### Adjusting the band gap of GaN (wurtzite) by varying the biaxial strain in the (0001) plane

The question here is which biaxial strain in the (0001) plane gives GaN (wurtzite) a band gap of 1.622 eV, to within 0.020 eV. Calculations with LDA, run in CP2K, are used to answer it. Within this protocol, a run can be made at each of 0, +1, +2 and +3 %, and at no setting outside this list.

We begin at 0 %, which yields 1.974 eV. The value obtained at the extreme setting used first is too high. This leaves only the settings on one side to be examined, beginning with +1 %, for which the calculation gives 1.896 eV. The last step went the right way but not far enough, so the next run is at +3 %, further on. It gives 1.615 eV. That is within the tolerance, and no further run is needed.